Which of 9 crystals that contain platinum has a longitudinal speed of sound of 5.1 km/s, within 0.1 km/s? I calculated the longitudinal speed of sound with EAM in LAMMPS, one candidate at a time.

Before choosing, it helps to look at the volume per atom of the candidates, which earlier calculations have already supplied. The table below gathers them.

\begin{tabular}{lrr}
\hline
candidate & structure & volume per atom (Å³) \\
\hline
FePt2Mo & P4/mmm & 14.275 \\
Co2NiPt & R3m & 12.000 \\
CoNiPt2 & P3m1 & 12.961 \\
Ag2Au2Pt & P2/c & 16.311 \\
Fe2Co3Ni6Pt & Pm & 11.188 \\
Co3NiPt & P3m1 & 12.723 \\
NiCu6Pt & P4/mmm & 11.634 \\
Co6NiPt & P-6m2 & 11.351 \\
Co2NiPt & Cmmm & 11.758 \\
\hline
\end{tabular}

In earlier results for crystals that contain platinum, a larger volume per atom is mostly paired with a lower longitudinal speed of sound. I used that pattern to decide which candidate to try.

The first candidate is Co2NiPt (Cmmm), and its longitudinal speed of sound comes out as 4.6 km/s. That is too low, so next comes a crystal with a smaller volume per atom: Fe2Co3Ni6Pt, with 11.188 Å³. It gives 5.1 km/s. So this is the crystal the search was meant to find.